Which strain along [111] under uniaxial stress gives KTaO3 (cubic perovskite) a density of 6.967 g/cm³, to within 0.007 g/cm³? This is determined by calculations with PBE in the unnamed plane-wave code. The available settings are -4.5, -3, -1.5 and 0 %, and runs at any other setting are not possible.

Run 1, at 0 %: 6.829 g/cm³. Value too low. The correction follows from the fact that stretching a crystal usually lowers its density, so -3 % is run next and gives 6.921 g/cm³. A linear estimate from the last two runs puts the target near -4.5 %. The next run is at -4.5 %, the closest setting available, and gives 6.968 g/cm³. This matches the target within tolerance. Three runs in total.